**Worked example: a target elastic constant C11 among crystals of space group P3m1**

Among 15 crystals of space group P3m1, we seek an elastic constant C11 of 211.8 GPa, within 10.0 GPa. Each trial is one PET-OMat-S calculation in UPET 0.3.1.

Start from volume per atom, known for each candidate from earlier calculations.

\begin{tabular}{lr}
\hline
candidate & volume per atom (Å³) \\
\hline
YScInN3 & 13.07 \\
Ni2Cu3Pd4Sn3 & 15.14 \\
In4Sb3P & 33.97 \\
Au7Pd2Sn3 & 18.95 \\
CoIrRuSi6 & 14.60 \\
ZnCuSeS & 20.47 \\
Co8NiMo & 11.38 \\
CoNi2Cu2Pt & 12.19 \\
Ge3TeSeS & 24.45 \\
FeNiPt2 & 13.77 \\
NbSi4C5 & 11.27 \\
TaNbCrN3 & 10.15 \\
CuAuPd2 & 15.23 \\
CuAu3Pd & 18.63 \\
Mg6Cd2Se3S5 & 25.22 \\
\hline
\end{tabular}

Use the trend found earlier for crystals of space group P3m1: a larger volume per atom mostly means a lower elastic constant C11.

Candidate 1 is NbSi4C5, which gives 401.1 GPa.

Too high, so the next pick has a larger volume per atom: ZnCuSeS, 20.47 Å³, giving 92.2 GPa.

A linear estimate places the target at about 16.91 Å³ in volume per atom. Of the remaining crystals, CuAuPd2 (15.23 Å³) is nearest. Result: 209.9 GPa.

This is the one looked for. It agrees with 211.8 GPa within the tolerance.